At which strain along [001] under uniaxial stress does the transverse strain of MgO (rock salt) reach 0.474 %, within 0.050 %? Calculations with r2SCAN in VASP 6.6.1 answer this. The runs are limited to -2, -1, +1 and +2 %.

First run: at −1 %, the value is 0.242 %.

The value so far is too low. We know that a crystal that is stretched in one direction usually shrinks across it. This points to −2 % as the next setting. It gives 0.489 %. The result lies within the tolerance. No further runs are needed.